**Setting the lattice thermal conductivity at 300 K of C (diamond) through the strain along [001] under uniaxial stress**

The task was to find, by calculation with PBEsol in GPAW 26.7.0, the strain along [001] under uniaxial stress at which C (diamond) has a lattice thermal conductivity at 300 K of 2236.9 W/(m K) within 20.0 W/(m K). Keep in mind that we can run it at -0.8, 0, +0.8 and +1.6 %, and at no other setting.

I started at 0 %, which gave 2360.9 W/(m K). This is above the target, but a single run doesn't show which way to move. A second run at +0.8 % gave 2274.7 W/(m K).

The result moved towards the target but didn't reach it, so I went on to +1.6 %, which gave 2198.7 W/(m K). The search ends without a setting that meets the tolerance. The target of 2236.9 W/(m K) falls between the results for +0.8 % and +1.6 %, which are neighbours among the available settings, yet neither is close enough. The nearer one is +0.8 %, with 2274.7 W/(m K), and a straight line between the two results reaches the target at about +1.20 %.